The search described here concerns the biaxial strain in the (001) plane at which the mean nearest-neighbour distance of TaNbN2 (Imm2) attains 2.2476 Å, allowing a deviation of 0.0007 Å. It relies on calculations with PET-OMat-S, run in UPET. For this purpose, computations are limited to the values 0, +0.8, +1.6 and +2.4 %.

The first run, at 0 %, gives 2.2396 Å.

It is known that stretching a crystal usually moves its atoms apart. As the value at this stage is too low, the search proceeds to +1.6 %, which gives 2.2508 Å.

Drawing a straight line through the two most recent runs gives an estimate of about +1.14 %. Of the available settings, +0.8 % lies nearest, and the run there gives 2.2473 Å.

This agrees with the target within the tolerance, so no further calculation is required.